The question was at which biaxial strain in the (0001) plane the volume per atom of AlGa5P6 (P3m1) reaches 21.070 Å³, to within 0.030 Å³. I've tried to answer it with PBE calculations in ABINIT. The set-up only allows runs at -1, -0.5, 0, +0.5 and +1 %, so I can't check any intermediate values.

I started at 0 %, which gave 20.901 Å³. So far the value had come out too low. As stretching a crystal usually gives it more volume, the sensible next step was +0.5 %, and that run gave 21.071 Å³. That falls within the tolerance, so no further runs were needed.